**Tuning Al3As2PO12 (C2) to a chosen volume per atom by varying the strain along [001] under uniaxial stress**

The question here is at which strain along [001] under uniaxial stress the volume per atom of Al3As2PO12 (C2) reaches 14.67 Å³, within 0.01 Å³. We answer it with CHGNet 0.3.0 calculations in the chgnet package. Runs can be done at -1.6, -0.8, 0, +0.8 and +1.6 %, but not at any setting in between or beyond.

At -1.6 %, the first result is 14.61 Å³. Physics helps here: stretching a crystal usually gives it more volume. As the current value is too low, we move to -0.8 %. The result is 14.68 Å³. This lies within the tolerance, and we stop here after two runs.